**Which of the crystals of space group Cm that contain selenium comes closest to the wanted band gap**

Which of 10 crystals of space group Cm that contain selenium has a band gap of 1.13 eV, within 0.04 eV? The band gap is calculated with PBE in VASP 6.6.1, one candidate at a time.

For each candidate, the formation energy is already available from previous calculations.

| candidate | formation energy (eV/atom) |
|---|---|
| Pd6Bi3SbSe4 | −0.36 |
| KNaAg2Se2 | −0.63 |
| Cd12Te2Se9S | −0.59 |
| In4TeSe2S | −0.39 |
| Cd3Pb2TeSe4 | −0.47 |
| GeSnTeSe | −0.24 |
| LuTa2BiSe8 | −0.67 |
| MgCdSeS | −0.97 |
| Mg2Cd2TeSe3 | −0.86 |
| Hg2SeS | −0.16 |

For crystals of space group Cm that contain selenium, earlier results indicate that the band gap is mostly smaller where the formation energy is higher. This serves as a guide.

Starting with Pd6Bi3SbSe4, the result is 0.00 eV. The value lies below the target. Next comes Mg2Cd2TeSe3, which has a lower formation energy, namely −0.86 eV/atom, and gives 1.02 eV. By a linear estimate from the last two results, the target corresponds to a formation energy near −0.91 eV/atom. MgCdSeS, with −0.97 eV/atom, is the closest remaining candidate and gives 1.66 eV. The search yields no result. By the rule of the search and the values obtained so far, the required formation energy is between −0.97 eV/atom and −0.86 eV/atom. The candidates not yet tried all fall outside this range. The closest value, 1.02 eV, belongs to Mg2Cd2TeSe3.